At which share of Sr replaced by Ca does the density of Sr3PbO (Pm-3m) come to 6.0 g/cm³, to within 0.1 g/cm³? This question is addressed through WC calculations carried out in SIESTA 5.4.2. Calculations can be carried out only at the following settings: 0, 33.3, 66.7 and 100 %.

The initial run was made at 100 % and produced 5.1 g/cm³. The starting setting was the most extreme one available. Its value fell short of the target. Settings on the far side do not exist, so the search moved the other way. With 66.7 %, the value is 5.4 g/cm³. A straight line through the last two runs reaches the target at about 0 %. The nearest available setting is 0 %, which gave 6.0 g/cm³. The result is within the tolerance, so no further runs are required.